## Which of the point defects in crystals that contain oxygen has the wanted change in volume per atom

The target is a change in volume per atom of 5.255 %, with a tolerance of 0.200 %, among 12 point defects in crystals that contain oxygen. Each candidate is calculated separately with r2SCAN in the unnamed code. For each candidate, the distance to the site's neighbours from earlier calculations is as follows.

| candidate | crystal structure | defect | mean distance to neighbours (Å) |
|---|---|---|---|
| ScSbO4 | I-4 | Lu-doped, cell of 48 atoms | 2.0621 |
| In2Si2O7 | C2/m | Fe-doped, cell of 44 atoms | 1.7975 |
| MgZn4O5 | R3m | 8.33% Ga | 1.8814 |
| CaTa4O11 | P6_322 | Nb-doped, cell of 32 atoms | 1.9922 |
| SrSnB2O6 | R-3 | In-doped, cell of 40 atoms | 2.1443 |
| SrCuO2 | P4/mmm | F-doped, cell of 32 atoms | 2.0787 |
| HfO2 | P4_2/nmc | Bi-doped, cell of 48 atoms | 2.1749 |
| SnO2 | rutile | 6.25% Na | 2.2126 |
| Al2O3 | R-3c | Ni-doped, cell of 70 atoms | 1.9807 |
| ZnSnO3 | R-3 | Ta-doped, cell of 40 atoms | 2.0086 |
| ZrHfTi2O8 | Cm | V-doped, cell of 36 atoms | 1.9469 |
| LaYGeO5 | Pc | As-doped, cell of 32 atoms | 2.2665 |

For point defects in crystals that contain oxygen, earlier results link a larger distance to the site's neighbours to a larger change in volume per atom in most cases. This is used to pick the next candidate. The search begins with Ni-doped Al2O3, which gives 0.446 %. Since the value falls short, a candidate with a larger distance to the site's neighbours comes next. That is As-doped LaYGeO5 (2.2665 Å), which gives 5.592 %. A straight line through the last two results puts the target at a distance to the site's neighbours of about 2.2478 Å. Of the remaining candidates, SnO2 with 6.25% Na comes closest with 2.2126 Å, and it gives 1.650 %. After three runs, the search ends without a match. Going by the results so far and the rule that guided the search, the crystal we want should have a distance to the site's neighbours between 2.2126 Å and 2.2665 Å, but none of the untried candidates falls in that window. The closest result was that of As-doped LaYGeO5, at 5.592 %.